The question is at which pressure the band gap of AlGaInN3 (P3m1) reaches 0.833 eV, within 0.005 eV. Calculations with PBE in Quantum ESPRESSO answer it. Runs are available only at 0, 1.5, 3 and 6 GPa.

The first setting is 0 GPa. It gives 0.805 eV. The starting setting was the most extreme one available. Its value fell short of the target. Settings on the far side do not exist, so the search moved the other way. With 3 GPa, the value is 0.861 eV. A straight line through the last two results meets the target near 1.5 GPa. The run at 1.5 GPa gives 0.832 eV. This is within the tolerance of the target, so the search stops.